### Which of the crystals that contain lead has the wanted elastic constant C33

Among 13 crystals that contain lead, find one with an elastic constant C33 of 263.3 GPa to within 8.0 GPa. Each candidate needs its own SevenNet-l3i5 calculation in SevenNet. The table shows the formation energy for every candidate, taken from earlier calculations.

| candidate | structure | formation energy (eV/atom) |
|---|---|---|
| Zr2HfPb3O9 | P3m1 | -2.481 |
| Sr2HfPbO6 | P4/mmm | -2.488 |
| Pb2TeS | P4/mmm | -0.402 |
| Al2PbC2 | P-3m1 | 0.366 |
| ZrSnPb2O6 | P4/mmm | -1.882 |
| BePbS2 | R-3m | -0.353 |
| ZnCu2PbO4 | P-3m1 | -0.692 |
| Ni3PtSiPb | P3m1 | -0.182 |
| Sr2ZrPbO6 | P4/mmm | -2.404 |
| Ge4Sn5Pb | R3m | 0.069 |
| ZrSn2PbO6 | P4/mmm | -1.466 |
| ZrNbPb2O6 | P4/mmm | -2.149 |
| SnPbTeO2 | I4mm | -0.919 |

Earlier work on crystals that contain lead helps here. In those crystals, the elastic constant C33 mostly falls as the formation energy rises. So we pick candidates accordingly.

Zr2HfPb3O9 comes first. Its elastic constant C33 is 170.7 GPa. The result is below the target. We move to Sr2HfPbO6, with a lower formation energy of -2.488 eV/atom. Its result is 257.9 GPa. That matches 263.3 GPa. The search ends after two runs.